At what biaxial strain in the (0001) plane does the density of Sc2InN3 (P-3m1) reach 5.69 g/cm³, within 0.01 g/cm³? We answer this with calculations using r2SCAN+D3(BJ) in the unnamed plane-wave code. Only the following settings are available for runs: 0, +1, +2 and +3 %.

The run at 0 % comes first and gives 5.86 g/cm³. At this stage the value is too high. Physics helps with the next step: stretching a crystal usually lowers its density. We therefore choose +2 %, which gives 5.69 g/cm³. This result is close enough to the target of 5.69 g/cm³, and we stop here after two runs.